### Which of the crystals of space group R-3m that contain palladium has the wanted maximum zone-centre phonon frequency without LO shift

Among 10 crystals of space group R-3m that contain palladium, we looked for one with a maximum zone-centre phonon frequency without LO shift of 139 cm⁻¹, within 10 cm⁻¹. The maximum zone-centre phonon frequency without LO shift was calculated with MACE-MPA-0 in MACE 0.3.16, candidate by candidate.

The volume per atom of every candidate was already known from earlier calculations. Here they are.

\begin{tabular}{lr}
\hline
candidate & volume per atom (Å³) \\
\hline
Cu3Pd3Sn2 & 15.51 \\
Co3Pd & 12.22 \\
Fe5Pd3Pt2 & 14.39 \\
Al2Au3Pd3 & 16.80 \\
ZnCd2Ag4Pd & 17.92 \\
Hf2Al3Pd & 17.20 \\
Cd2Ag4AuPd & 18.35 \\
MgPd4O8 & 12.96 \\
SrPd4O8 & 15.63 \\
CaPd4O8 & 14.31 \\
\hline
\end{tabular}

Among crystals of space group R-3m that contain palladium, a larger volume per atom had mostly gone with a lower maximum zone-centre phonon frequency without LO shift in earlier results. We used this to choose. A first calculation on Co3Pd gave a maximum zone-centre phonon frequency without LO shift of 235 cm⁻¹. Too high. The next candidate needed a larger volume per atom. MgPd4O8 had 12.96 Å³ and gave 514 cm⁻¹. MgPd4O8 moved the result away from the target, contrary to the rule. Other things besides volume per atom mattered. The search went on. Since the value is too high, we try ZnCd2Ag4Pd. Its volume per atom of 17.92 Å³ is larger. The result is 147 cm⁻¹. This crystal met the target of 139 cm⁻¹. The search ended.